Here is our question. At which biaxial strain in the (110) plane does the mean nearest-neighbour distance of CaO (rock salt) reach 2.3264 Å, within 0.0060 Å? We answer it with HSE12 calculations in the unnamed plane-wave code. Keep in mind that only a few settings are available. They are -3.6, -2.4, -1.2 and 0 %.

First we try 0 %. We obtain 2.3949 Å. The current value is too high. Here the physics helps, since stretching a crystal usually moves its atoms apart. The next setting is therefore -2.4 %. It gives 2.3374 Å. We moved in the right direction, but not far enough. The next run is further on, at -3.6 %. It gives 2.3087 Å. Look at -3.6 % and -2.4 %. No other setting lies between them. The target of 2.3264 Å falls between their results. But both results miss the tolerance. So the search ends with -2.4 % as the closest, at 2.3374 Å. Drawing a straight line between the two results gives about -2.9 %.